The aim is to determine at which pressure the lattice parameter a of Ga2TeS (P4/mmm) reaches 3.85 Å, within 0.01 Å. This is addressed with calculations at the AM05 level in VASP 6.6.1. Calculations are available only at 0, 1, 2 and 4 GPa.

Starting at 0 GPa, the calculation gives 3.92 Å. Because pressure usually shortens the lattice parameters, a value that is too high points to 2 GPa as the next setting. This run gives 3.88 Å. A straight line through the last two runs reaches the target at about 3.5 GPa. The nearest available setting lies at 4 GPa, where the result is 3.85 Å. This satisfies the tolerance. The search therefore ends, having required three runs in total.